Search among films with (11-20) faces for a specified electron affinity

Which of 11 films with (11-20) faces has an electron affinity of 4.35 eV, within 0.10 eV? The electron affinity is calculated with HSE06 in VASP 6.6.1, one candidate at a time. The crystal structures were relaxed beforehand with r2SCAN. For each candidate, the band gap from earlier calculations is given in the table below.

```
candidate           crystal structure   film  band gap (eV)
LaCuO2(11-20)                    R-3m  3.8 Å            3.6
LaSeF(11-20)                 P6_3/mmc  8.4 Å            3.0
LiTaO2(11-20)                P6_3/mmc  7.2 Å            0.6
ZnCd4Te4Se(11-20)                 R3m  4.5 Å            2.8
SrBi2O6(11-20)                  P-31m  5.6 Å            2.4
CuSiAsS(11-20)                    R3m  9.4 Å            1.0
GaIn2Sb2As(11-20)                P3m1  4.4 Å            1.8
AlGa2SbAs2(11-20)                P3m1  6.2 Å            0.8
TiSiC2(11-20)                    P3m1  4.9 Å            1.2
AlGa4Sb2As3(11-20)                R3m  8.3 Å            1.5
NaYbS2(11-20)                    R-3m  7.7 Å            3.6
```

Among films with (11-20) faces, those with a larger band gap have mostly been found to have a smaller electron affinity. The choice is guided accordingly.

A first calculation is made for LaCuO2(11-20), giving 1.42 eV. Too low a value calls for a smaller band gap, and CuSiAsS(11-20), with 1.0 eV, is calculated next, yielding 4.71 eV. A straight line through the last two results puts the target at a band gap of about 1.3 eV. Of the remaining candidates, TiSiC2(11-20) comes nearest (1.2 eV) and gives 3.37 eV. On the basis of the results obtained and the rule by which the search was guided, the wanted crystal is expected to have a band gap between 1.0 eV and 1.2 eV. No untried candidate falls within this range, and the search is therefore closed without a match. The closest result, 4.71 eV, was obtained for CuSiAsS(11-20).